At which strain along [11-20] under uniaxial stress does the uniaxial stress of CaGa2As2 (R-3m) come to 1.023 GPa, within 0.200 GPa? We answer this with PET-OMAD-S calculations in UPET. Calculations are available only at -2, -1, +1 and +2 %.

The calculation at +2 %, the starting point, gives 1.778 GPa. The value so far is too high. Since more stretching needs more tensile stress, the next run used +1 %, which gave 0.925 GPa. The target of 1.023 GPa is thus met within the tolerance, and the search stops here. Interpolation between the runs places the exact value of 1.023 GPa at about +1.11 %.